Which of these 13 crystals of space group P-4m2 that contain germanium has a shear modulus of 43 GPa? We accept anything within 2 GPa and check candidates one by one with SevenNet-l3i5 calculations in SevenNet 0.13.0.

We start from what earlier calculations tell us about the volume per atom of each candidate:

| candidate | volume per atom (Å³) |
|---|---|
| Si3Ge | 21.2 |
| Si2GeC | 15.5 |
| Ge3Sn | 26.3 |
| Hf4Si2GeSnO16 | 11.8 |
| Ge3Pb | 28.3 |
| Zn2Co2Ru2SiGe | 12.6 |
| SiGeSn2 | 28.0 |
| SiGe2Sn | 25.2 |
| SiGe2Pb | 27.0 |
| La2MnCoGe2 | 21.2 |
| SiGe3 | 22.8 |
| GeSn2C | 22.3 |
| GeSnC14 | 7.6 |

For crystals of space group P-4m2 that contain germanium, earlier results suggest that a larger volume per atom mostly goes with a lower shear modulus. That tells us which candidate to try. Starting with Hf4Si2GeSnO16, the shear modulus is 74 GPa. The result exceeds the target. The next choice, Si2GeC, has a larger volume per atom of 15.5 Å³ and gives 46 GPa. Too high. Si3Ge, whose volume per atom is 21.2 Å³, is larger in volume per atom and gives 44 GPa. This result is close enough to 43 GPa, which makes it the crystal we were after.